### Determination of the pressure that gives Ir (Pm-3m) a specified shortest interatomic distance

At which pressure does the shortest interatomic distance of Ir (Pm-3m) come to 2.511 Å, within 0.002 Å? Calculations with PBEsol, performed in the unnamed code, are used to answer this. Only the following settings can be evaluated: -2, -1, 0, 0.3, 0.7, 1.5, 3, 5, 7.5 and 10 GPa.

The first run, at 0 GPa, gives 2.541 Å. With the result too high, the next setting is chosen on the side indicated by physics: pressure usually brings the atoms closer together. The run at 0.3 GPa returns 2.540 Å. The linear estimate based on the last two runs is approximately 9.00 GPa. The closest setting that can be used is 10 GPa, and it yields 2.512 Å. The result is close enough to the target, and the search stops after three runs.